## Density across crystals that contain selenium

I used TPSS in VASP 6.6.1 to find which of 14 crystals that contain selenium reaches a density of 4.56 g/cm³. The tolerance was 0.20 g/cm³, and each run covered one candidate.

The candidates and their known mean atomic mass:

| candidate | mean atomic mass (u) |
|---|---|
| MnSe (I-4m2) | 66.95 |
| SiSe2 (C222_1) | 62.01 |
| Mg2AlAgSe4 (I-42m) | 62.42 |
| Hg3Te2Se (Imm2) | 155.99 |
| MgZn2Se3 (P3m1) | 65.33 |
| SnPbSe2 (P4/mmm) | 120.96 |
| Sn2SeS (R-3m) | 87.11 |
| Sn2TeSe (R-3m) | 111.00 |
| SnPbTeSe (R3m) | 133.12 |
| Bi2AsSeCl (I-4m2) | 121.46 |
| Hg2SeS (R-3m) | 128.05 |
| ZnHgSe2 (P3m1) | 105.98 |
| CoCu2SnSe4 (C2) | 77.58 |
| GaAuTeSe (P4mm) | 118.32 |

Earlier results tell us something about crystals that contain selenium. When the mean atomic mass is higher, the density is mostly higher too. I relied on that.

The first candidate is ZnHgSe2. Its density comes out as 6.60 g/cm³.

The value is too high. Next came MnSe, with a lower mean atomic mass of 66.95 u. That gives 4.52 g/cm³.

This is the one. The search among the crystals stops here.